Among 8 crystals of space group Pm, one is sought whose effective electron mass is 0.54 mₑ, within 0.02 mₑ. Each candidate is calculated in turn, using MS2 in VASP 6.6.1. The structures used here come from an earlier relaxation with PBE. The following table collects known values. It lists the band gap of each candidate, as found in earlier calculations.

```
candidate     band gap (eV)
La2LuYO6               4.15
Si2GeN4                3.71
La2YAlO6               3.39
La2YScO6               3.62
Ga3InN4                0.81
AlInAsP                1.23
Zr2Si2GeSnN8           2.06
ZrSi2GeSn2N8           1.54
```

Earlier results for crystals of space group Pm show that those with a larger band gap mostly have a larger effective electron mass. This guides the choice. The search starts with ZrSi2GeSn2N8. It gives 0.29 mₑ. The value is too low. So the search moves to a larger band gap. The next candidate is Zr2Si2GeSnN8 (2.06 eV), which gives 0.55 mₑ. This crystal is the one sought. The search took two runs.